## Selecting among crystals that contain selenium by band gap

Calculations with PBE in CP2K determine the band gap of 13 crystals that contain selenium, one at a time, until one comes to 0.924 eV, within 0.050 eV.

Earlier calculations provide the formation energy of all candidates. They are listed here.

| candidate | formation energy (eV/atom) |
|---|---|
| V2Se8I (I422) | −0.46 |
| LiCrSeS (R3m) | −0.97 |
| Cd6TeSe4S (P3m1) | −0.60 |
| YSbSe3 (Immm) | −0.80 |
| Zn2Cd2SeS3 (P3m1) | −0.73 |
| CaZrSeO2 (Amm2) | −2.50 |
| LiAgSe (P4/mmm) | −0.45 |
| Hg4GeSnSe8 (C2) | −0.25 |
| HgPb2Te2Se (P-3m1) | −0.30 |
| ZnSn4Te4Se (I4mm) | −0.26 |
| Ge6SnTe6Se (Cm) | −0.14 |
| Sc2GeSe2S2 (Imm2) | −1.30 |
| MgCdSeS (P3m1) | −0.96 |

Among crystals that contain selenium, a higher formation energy has mostly gone with a smaller band gap in earlier results. The search uses this to pick the next candidate.

A first calculation for V2Se8I yields 0.000 eV. This is too low, so a crystal with a lower formation energy is next: LiCrSeS, at −0.97 eV/atom. It gives 0.956 eV. This is the crystal sought. The search took two runs.